Looking through crystals that contain gallium for a suitable formation energy

The task is to find which of 16 crystals that contain gallium comes to a formation energy of -0.50 eV/atom, allowing 0.05 eV/atom. The candidates are calculated with LDA in CP2K, one at a time.

The following table shows the mean nearest-neighbour distance of the candidates, which is known from earlier calculations.

```
candidate,mean nearest-neighbour distance (Å)
Al4GaSb5 (R3m),2.64
AlGa2InS6 (Cm),2.31
AlGa4In3N8 (Pm),1.95
ScAl6Ga3In2P12 (P1),2.36
AlGa2BSb4 (R3m),2.48
GaSe (rock salt),2.70
Al2GaF9 (P-3m1),1.79
AlGa2AsN4 (P-4m2),1.95
Ga3In2As4N (R3m),2.33
ScAl2GaN4 (P-42m),1.92
AlGa2As2N (P3m1),2.18
Ga4SbAsN2 (P3m1),2.16
Ga3InAs4 (P3m1),2.46
GaN (rock salt),2.10
Al2Ga3N5 (R3m),1.90
Ga3InTe4 (P3m1),2.60
```

The choice of candidates was guided by a trend seen in earlier results for crystals that contain gallium: those with a larger mean nearest-neighbour distance mostly have a higher formation energy.

Starting with GaSe, the formation energy comes out as -0.41 eV/atom.

Since the result is above the target, a crystal with a smaller mean nearest-neighbour distance is chosen next. This is Al4GaSb5, whose mean nearest-neighbour distance is 2.64 Å, and it gives -0.19 eV/atom.

The result for Al4GaSb5 moved away from the target, against the rule of thumb, so the mean nearest-neighbour distance is not all that counts. The search goes on from here. Since the result is above the target, a crystal with a smaller mean nearest-neighbour distance is chosen next. This is AlGa2BSb4, whose mean nearest-neighbour distance is 2.48 Å, and it gives 0.09 eV/atom.

Against the rule of thumb, AlGa2BSb4 gives a value further from the target. So the mean nearest-neighbour distance is only a rough guide, and more candidates are tried. Since the result is above the target, a crystal with a smaller mean nearest-neighbour distance is chosen next. This is AlGa2InS6, whose mean nearest-neighbour distance is 2.31 Å, and it gives -0.87 eV/atom.

A straight line through the two latest results points to a mean nearest-neighbour distance near 2.38 Å. The remaining candidate closest to this is ScAl6Ga3In2P12 (2.36 Å). The calculation yields -0.51 eV/atom.

The result is within the tolerance, which means this crystal is the answer, found after five runs.